### Finding the biaxial strain in the (001) plane at which MnFe6Co (P4/mmm) has the required mean nearest-neighbour distance

This section looks for the biaxial strain in the (001) plane at which the mean nearest-neighbour distance of MnFe6Co (P4/mmm) is 2.4379 Å, within 0.0006 Å. All runs use PET-OMat-S in UPET 0.3.1. The accessible settings are limited to -1.5, -1, -0.5 and 0 %, and no intermediate values can be run.

The first run, at 0 %, gives 2.4489 Å. Because stretching a crystal usually moves its atoms apart, a value that is too high indicates which side to search next. The choice is -0.5 %, giving 2.4448 Å. Drawing a straight line through the last two results points to about -1.34 %. At -1.5 %, the nearest setting available, the result is 2.4376 Å. The search is complete, since this value is within the tolerance.